Biaxial strain in the (111) plane as a means of setting the strain normal to the plane of AlPt3 (Cu3Au type)

For AlPt3 (Cu3Au type), the biaxial strain in the (111) plane is sought that yields a strain normal to the plane of -1.69 %, with a tolerance of 0.20 %. Answers are obtained from PET-MAD-S 1.6 calculations carried out with UPET 0.3.1. In the present work, only the settings -2, -1, +1 and +2 % were accessible to calculation.

At -2 %, the first result is 1.61 %.

The current value is too high. As a crystal that is stretched in a plane usually gets thinner across it, the appropriate next setting is -1 %, for which the calculation returned 0.78 %.

A straight line through the last two runs reaches the target at approximately +2.0 %. The nearest available setting, +2 %, gives -1.67 %.

With this result inside the tolerance, the search is complete after three runs in total.